At which shear strain between [11-20] and [1-100] does the band gap of Al3AsP2 (P3m1) reach 1.208 eV, within 0.010 eV? Calculations with LDA in CP2K 2026.2 are used to answer this question. Within this study, a crystal can be computed at 0, +1.12, +2.25 and +3.38 % only.

A first calculation at 0 % yields 1.270 eV. With the extreme setting of the first run giving too high a result, every remaining candidate lay on a single side of it. Of these, +1.12 % was tried next, and the calculation returned 1.204 eV. With this result inside the tolerance, the search is complete after two runs. An interpolation between the calculated points places the exact value of 1.208 eV near +1.05 %.